The longitudinal speed of sound of crystals that contain platinum: a search for a wanted value

Among 10 crystals that contain platinum, we look for one whose longitudinal speed of sound is 4.274 km/s, to within 0.080 km/s. Each candidate is calculated separately with PET-OMat-S, using UPET 0.3.1. For reference, we list the volume per atom of each candidate. These values come from earlier calculations.

| candidate | structure | volume per atom (Å³) |
|---|---|---|
| TiAgPt2 | P-6m2 | 16.22 |
| Na4PdPtAs4 | C2/m | 22.95 |
| CoNi2Pt3 | P2/m | 13.36 |
| V8Pt | I4/mmm | 13.61 |
| CaPtB2O6 | R-3 | 10.97 |
| NiPt2Rh | P3m1 | 14.30 |
| Co4NiCu5Pt2 | Pmm2 | 12.20 |
| NiPt2IrSi4 | Pm | 14.38 |
| Fe3Pd4Pt | Pmmm | 14.28 |
| Fe3CoNi4Pt4 | Pmm2 | 12.83 |

For crystals that contain platinum, earlier results suggest a simple trend: the volume per atom and the longitudinal speed of sound tend to move in opposite directions, so a larger volume per atom mostly means a lower longitudinal speed of sound. We let this trend guide the search.

We start the search with TiAgPt2 and obtain 3.719 km/s. The result is below the target. We therefore choose a candidate with a smaller volume per atom, namely NiPt2Rh at 14.30 Å³, and obtain 4.266 km/s. Since this falls within the tolerance, this crystal is the answer, found after two runs.